A search was made for the share of As replaced by Sb that brought the mean nearest-neighbour distance of In2AsP (P3m1) to 2.5876 Å, within 0.0020 Å, using calculations with PBEsol in VASP. The calculations were restricted to 0, 33.3, 66.7 and 100 %, and no other settings were available.

At 0 %, the initial calculation yielded 2.5717 Å. Since the first run already lay at an end of the range and fell below the target, the remaining choices lay on a single side. The search moved to 33.3 %, where the result was 2.5887 Å. This met the target of 2.5876 Å within the tolerance, and no further runs were made.